For Cd4TeSe2S (Pm), the biaxial strain in the (010) plane is sought at which the density equals 5.529 g/cm³ within 0.006 g/cm³. All runs use PBEsol in the unnamed plane-wave code. The data cover the settings 0, +0.75, +1.5 and +2.25 % and no others.

The search begins at 0 %, with a result of 5.568 g/cm³. So far the result is too high, and stretching a crystal usually lowers its density. The search therefore moves to +0.75 %, which gives 5.530 g/cm³. That result meets the target of 5.529 g/cm³ within the tolerance, so no further runs are needed.